**Pressure required for a given lattice parameter a of AlGaIn2S6 (P-6m2)**

For AlGaIn2S6 (P-6m2), the pressure is varied until the lattice parameter a equals 3.9724 Å within 0.0020 Å. Each run uses MACE-MPA-0 in MACE. The settings at which a run can be performed are 0, 1, 2 and 3 GPa, and no intermediate values are available.

The first run, at 0 GPa, gives 3.9866 Å. 2 GPa is chosen next because the value so far is too high and pressure usually shortens the lattice parameters. It gives 3.9564 Å. By a linear estimate through the last two points, the target lies at about 0.9 GPa. The next run uses 1 GPa and yields 3.9710 Å. Result 3.9710 Å at 1 GPa satisfies the target. The search ends after three runs.